We search 11 crystals of space group Pm for a volume per atom of 14.663 Å³, allowing 0.200 Å³. One candidate at a time is calculated with PBE in the unnamed code. Each candidate comes with its mean atomic mass, which is already known:

| candidate | mean atomic mass (u) |
|---|---|
| Pd3PtSiGe3 | 95.0 |
| Si5SnC6 | 27.6 |
| TaSi5C6 | 32.8 |
| ZrSi3Ge2C2 | 43.1 |
| Ni3IrSi4 | 60.1 |
| TaNbC | 95.3 |
| ZrTiV2Co4Si4 | 49.1 |
| Hf2Ti2VSi3 | 73.5 |
| IrRu7Si6Ge2 | 75.8 |
| SiGe3Sn2N8 | 42.5 |
| HfSi5C6 | 32.6 |

Earlier results for crystals of space group Pm show that those with a higher mean atomic mass mostly have a larger volume per atom. This guides the choice of the next candidate.

1. We start with ZrSi3Ge2C2 and obtain 15.400 Å³.
2. The result is too high. With a lower mean atomic mass of 32.6 u, HfSi5C6 is next and gives 11.384 Å³.
3. The linear estimate from the last two results places the target near a mean atomic mass of 41.2 u. The closest candidate left is SiGe3Sn2N8 (42.5 u), which yields 13.646 Å³.

The search ends without a match. From the results so far and the rule that guided the search, the wanted crystal should have a mean atomic mass between 42.5 u and 43.1 u. None of the untried candidates falls in that range. The closest result is that of ZrSi3Ge2C2, with 15.400 Å³.